The biaxial strain in the (0001) plane at which Cd4TeSe2S (P3m1) attains a specified volume per atom

At which biaxial strain in the (0001) plane does the volume per atom of Cd4TeSe2S (P3m1) reach 29.208 Å³, within 0.090 Å³? This is determined here through PBEsol calculations in VASP 6.6.1. The runs were restricted to -3, -1.5, 0, +1.5 and +3 %, and no other settings can be evaluated.

The run at 0 % returns 28.767 Å³.
At this stage the result is too low. It is known that stretching a crystal usually gives it more volume. The search therefore moves to +1.5 %, where the value is 29.218 Å³.
With this result inside the tolerance, the search stops.
An interpolation between the runs places the exact value of 29.208 Å³ at approximately +1.47 %.